### Identification of a crystal with a specified effective hole mass among crystals that contain scandium

This record covers a search among 11 crystals that contain scandium for an effective hole mass of 1.701 mₑ within 0.050 mₑ. The effective hole mass of each candidate was calculated individually, using SCAN in VASP. The crystal structures had been relaxed with PBE beforehand.

Values of band gap for all candidates, taken from previous calculations, were as follows.

| candidate | structure | band gap (eV) |
|---|---|---|
| YScAl2O6 | R32 | 4.503 |
| ScGa3In2N6 | Cm | 1.260 |
| Sc4GaIn2N7 | Imm2 | 1.514 |
| LaScAl2O6 | P-3m1 | 4.072 |
| ScFeBi2O6 | R3 | 1.827 |
| Y3ScAl6In2N12 | P31m | 2.205 |
| Sc3Al3In2N8 | Cm | 2.269 |
| Y3Sc2Al6InN12 | P31m | 2.391 |
| Y2Sc3AlN6 | Cm | 0.699 |
| Y2Sc3GaN6 | Cm | 0.865 |
| YSc2N3 | P-3m1 | 0.365 |

The candidates were ordered using a trend found in earlier results for crystals that contain scandium: those with a larger band gap mostly had a larger effective hole mass.

Y2Sc3GaN6 was calculated first. Its effective hole mass came out at 0.548 mₑ.

The value was below the target. LaScAl2O6 followed, with a larger band gap of 4.072 eV, and yielded 1.737 mₑ.

This crystal fulfilled the target, 1.701 mₑ, and the search ended after two runs.